The task: find the share of In replaced by Ga at which InP (zinc blende) has a mean nearest-neighbour distance of 2.4145 Å, within 0.0090 Å. We calculate with SCAN in VASP. We restrict the search to 0, 25, 50, 75 and 100 %, since these are the only settings at which a run is possible.

A first calculation at 25 % gives 2.4539 Å.
The value lies above the target. A single run gives no direction, so we add a second run at 50 %, which gives 2.4199 Å.
With this value inside the tolerance, the search is complete after two runs.